The aim is to find the biaxial strain in the (001) plane at which the band gap of MgSiGeSnN4 (Cm) reaches 1.268 eV, within 0.010 eV. Calculations with r2SCAN in VASP 6.6.1 are used to answer this. Calculations are available only at the settings -1, 0, +1 and +2 %.

The initial run is made at 0 % and gives 1.329 eV. The value is above the target, and one result alone does not indicate the direction to go. A second run at +2 % gives 1.459 eV. A straight line fitted to the previous two runs crosses the target at about -0.9 %. The next calculation uses the closest available setting, -1 %, and yields 1.267 eV. This meets the target of 1.268 eV within the tolerance, and the search concludes after three runs.